We search 12 crystals of space group C2/m for a band gap of 4.77 eV within 0.20 eV, running GLLB-SC in GPAW for one candidate after another. Structures come from an earlier relaxation with r2SCAN. For all candidates, the mean atomic mass is known in advance:

```
candidate	mean atomic mass (u)
Y2C3N6	27.1
Ga3AlN4	36.5
Si3GeO8	23.7
Ge3SnTe4	105.9
In2O3	55.5
GaInS3	56.1
Ge3SnO8	38.7
Si3Ge	39.2
ZrSi2GeO8	29.0
Mg2ZnCdSe4	67.8
In2Ge2O7	44.3
CdPb3Se4	131.2
```

Previous results for crystals of space group C2/m show mean atomic mass and band gap moving in opposite directions in most cases, with a higher mean atomic mass usually paired with a smaller band gap. This guides the selection.

Starting with In2Ge2O7, we obtain a band gap of 4.34 eV.

The value falls short. Ga3AlN4, with a lower mean atomic mass of 36.5 u, is tried next and gives 2.84 eV.

For Ga3AlN4, the result moved the wrong way. The mean atomic mass is evidently not the only factor. Since the value is too low, we choose Y2C3N6, whose mean atomic mass is lower at 27.1 u. The result is 4.91 eV.

It is the crystal that was looked for, found after three runs.